Which of the crystals of space group R3 has the required mean nearest-neighbour distance

The problem is to find which of 13 crystals of space group R3 has a mean nearest-neighbour distance of 1.87 Å, within 0.03 Å. The mean nearest-neighbour distance is calculated with PET-OMAD-S in UPET, for one candidate at a time. Each candidate's mean atomic mass is known already, and the table below lists it.

| candidate | mean atomic mass (u) |
|---|---|
| Cd6TeSe5 | 100 |
| Zn6TeSe5 | 76 |
| AlGaIn2S6 | 52 |
| Hg6TeSe5 | 144 |
| Al7In2Ni6 | 51 |
| Cd2Ge2N3Cl3 | 52 |
| MgCdSn2O6 | 47 |
| Al5InAsP5 | 40 |
| Li2TiMoO6 | 25 |
| BaSr2Al3Si3H3 | 40 |
| Li2ZrMoO6 | 30 |
| Sc3GaIn2N6 | 43 |
| Li2TaNbO6 | 38 |

For crystals of space group R3, earlier results indicate that the mean nearest-neighbour distance is mostly larger where the mean atomic mass is higher. The choice of candidate is guided accordingly. For BaSr2Al3Si3H3, the first candidate, the mean nearest-neighbour distance is found to be 2.12 Å. As the result is too high, we proceed to Li2TiMoO6, whose mean atomic mass of 25 u is lower. The calculation gives 1.86 Å. The value is within the tolerance of the target, and this crystal is the one sought.